The question is which of 12 crystals of four elements has a mean nearest-neighbour distance of 2.1414 Å, within 0.0400 Å. I calculate the mean nearest-neighbour distance with LDA in VASP 6.6.1, one candidate at a time. The mean atomic mass is already known for every candidate and is listed below.

| candidate | structure | mean atomic mass (u) |
|---|---|---|
| VW2MoSi8 | P4/mmm | 61.60 |
| Ta4NbMoC6 | Cm | 82.06 |
| TaVCdO6 | P-1 | 48.92 |
| GeSnTe2S2 | Pm | 85.11 |
| LaDyZnCd | F-43m | 119.80 |
| LuYTa2O8 | C2 | 62.81 |
| Bi3SbTe4S2 | Cm | 132.32 |
| Mg3BeHg3S7 | R3m | 64.87 |
| Ti2Nb2MnFe7 | P3m1 | 60.62 |
| HfSi4GeN8 | Pm | 33.97 |
| La2InRuO6 | Fm-3m | 58.97 |
| TaNb2CN2 | Immm | 67.80 |

Among crystals of four elements, a higher mean atomic mass has mostly gone with a larger mean nearest-neighbour distance in earlier results, so I chose the next candidate on that basis. The first candidate is LaDyZnCd, with a mean nearest-neighbour distance of 3.1782 Å. The value lies above the target, which points to a lower mean atomic mass. The next candidate is La2InRuO6, with 58.97 u, and it yields 2.1312 Å. That is within tolerance of the target, so this is the crystal the search was for.